Which biaxial strain in the (0001) plane brings NbN (NiAs type) to the target mean nearest-neighbour distance?

Here we search for the biaxial strain in the (0001) plane at which the mean nearest-neighbour distance of NbN (NiAs type) equals 2.1856 Å to within 0.0010 Å, using PBEsol in the unnamed code. We can only run the calculation at -1, 0, +1 and +2 %.

The starting point is 0 %, with a result of 2.1939 Å. With the value too high at this point, the physics helps: stretching a crystal usually moves its atoms apart. Following that, the next setting is −1 %, which gave 2.1855 Å. That is inside the tolerance for a target of 2.1856 Å, so we stop after two runs.